To find the pressure for which the lattice parameter b of Ti3WSi4 (Pmm2) equals 8.0994 Å within 0.0020 Å, we run a series of PBEsol calculations in VASP 6.6.1. We can run calculations at 0, 2, 4, 6 and 8 GPa, and at no other settings.

The first run, at 0 GPa, gives 8.1393 Å. It is well established that pressure usually shortens the lattice parameters. With the current value too high, the sensible next choice is 4 GPa, and it yields 8.1161 Å.

From a linear estimate based on the last two runs, the target lies at about 6.9 GPa. Running at 6 GPa, the nearest available setting, yields 8.1117 Å. That moved toward the target without reaching it, so the next run goes further, to 8 GPa, and gives 8.0997 Å. This is close enough to the target of 8.0994 Å, within the tolerance, and the search ends after four runs.